The runs below seek the biaxial strain in the (010) plane at which Ni2Ge (Pnma) has a strain normal to the plane of 0.9 %, within 0.2 %. All of them were carried out with CHGNet 0.3.0 in the chgnet package. The settings available for runs are -1.5, -0.75, +0.75 and +1.5 %, and each run uses exactly one of them.

At +0.75 %, the starting point, the calculation yields -1.1 %.

The result up to here was too low. Given that a crystal that is stretched in a plane usually gets thinner across it, the appropriate next setting was -0.75 %, and it gave 1.0 %.

This meets the target of 0.9 % within the tolerance, and the search stopped after two runs in total.

The interpolated setting for exactly 0.9 % lies at about -0.679 %.